**Crystals that contain lead with a specified maximum zone-centre phonon frequency without LO shift**

Among 13 crystals that contain lead, a crystal is sought whose maximum zone-centre phonon frequency without LO shift is 787 cm⁻¹ ± 20 cm⁻¹. Candidates are calculated one by one with SevenNet-l3i5+D3(BJ) in SevenNet. The table lists the mean nearest-neighbour distance of each candidate as obtained in earlier calculations.

| candidate | structure | mean nearest-neighbour distance (Å) |
|---|---|---|
| SrHf2PbO6 | Fm-3m | 2.23 |
| TaAlPb2O6 | P4/mmm | 2.10 |
| HfTi2Pb3O9 | Cm | 2.03 |
| Cd4PbSeS4 | I-4m2 | 2.59 |
| SnPbBr6 | P312 | 2.70 |
| Zr2TiPb3O9 | Amm2 | 2.08 |
| Si5PbN8 | R-3m | 1.85 |
| Ba2TiPbO6 | Fm-3m | 2.19 |
| HfTiPb2O6 | P4/mmm | 2.15 |
| PbTiO3 | P4mm | 2.01 |
| Ti2SnPb3O9 | Cmmm | 2.10 |
| NaLaPb2O6 | I-42m | 2.24 |
| ScVPb2O6 | Amm2 | 1.98 |

Rule from earlier results, limited to crystals that contain lead: a larger mean nearest-neighbour distance mostly goes with a lower maximum zone-centre phonon frequency without LO shift. This rule guides the choice.

Starting with SnPbBr6, the calculated maximum zone-centre phonon frequency without LO shift is 203 cm⁻¹. The value is below the target, which calls for a smaller mean nearest-neighbour distance. HfTi2Pb3O9, at 2.03 Å, gives 794 cm⁻¹. This crystal is the one sought, and the search ends after two runs.